Which of the crystals that contain arsenic has the wanted band gap

This search goes through 9 crystals that contain arsenic to find one whose band gap is 3.40 eV, within 0.06 eV. Candidates are run one at a time with PBE0 in VASP. The relaxation of the structures was carried out with PBEsol, before the calculations reported here.

To guide the choice, here is the mean atomic mass of every candidate, known before the search.

\begin{tabular}{lr}
\hline
candidate & mean atomic mass (u) \\
\hline
AlGaIn3As5 (Cm) & 81.6 \\
Al2BiAs (P3m1) & 84.5 \\
Al4SbAs2P (Amm2) & 51.3 \\
Al3GaAs2P2 (R3m) & 45.3 \\
CrAs4H12ICl2 (C2/m) & 28.1 \\
Ga2SbAs (P-4m2) & 84.0 \\
Ga5SbAs4 (R3m) & 77.0 \\
AlGa3Sb3As (R3m) & 84.5 \\
AlGa4As4P (I-4m2) & 63.7 \\
\hline
\end{tabular}

Earlier results for crystals that contain arsenic show that those with a higher mean atomic mass mostly have a smaller band gap. This guides which candidate to try next.

1. Our first calculation, for Ga2SbAs, gives a band gap of 1.33 eV.
2. Too low, so we choose a lower mean atomic mass. The next candidate is CrAs4H12ICl2 (28.1 u), which gives 3.37 eV.

This is the crystal the search was looking for.